To identify which of 11 crystals that contain platinum reaches a maximum zone-centre phonon frequency without LO shift of 377.68 cm⁻¹ within 9.00 cm⁻¹, the maximum zone-centre phonon frequency without LO shift is calculated candidate by candidate with r2SCAN as implemented in the unnamed code. For each candidate, the mean nearest-neighbour distance obtained in earlier calculations is given in the table below.

\begin{tabular}{lrr}
\hline
candidate & structure & mean nearest-neighbour distance (Å) \\
\hline
CuPt2 & I4/mmm & 2.643 \\
ZrPtRuSi2 & I-4m2 & 2.482 \\
PdPt & P4/mmm & 2.770 \\
PtRh2 & Immm & 2.705 \\
Fe2CoPt5 & I4/mmm & 2.714 \\
YPtSb & half-Heusler & 2.851 \\
Au3Pt2 & R-3m & 2.840 \\
BaPtSb & P-6m2 & 2.963 \\
GdPtSb & half-Heusler & 2.871 \\
CoPt7 & Fm-3m & 2.765 \\
Pd3PtSi8 & Pm-3m & 2.497 \\
\hline
\end{tabular}

Earlier results indicate that, within crystals that contain platinum, the maximum zone-centre phonon frequency without LO shift mostly falls as the mean nearest-neighbour distance rises: those with a larger mean nearest-neighbour distance have a lower maximum zone-centre phonon frequency without LO shift. The search was directed on this basis.

The first candidate is CoPt7, for which a maximum zone-centre phonon frequency without LO shift of 205.57 cm⁻¹ is obtained. This result is too low, so a crystal with a smaller mean nearest-neighbour distance is taken next: Pd3PtSi8, with a mean nearest-neighbour distance of 2.497 Å. It gives 376.58 cm⁻¹. The target of 377.68 cm⁻¹ is reached within the tolerance, and the search was completed after two runs with this crystal.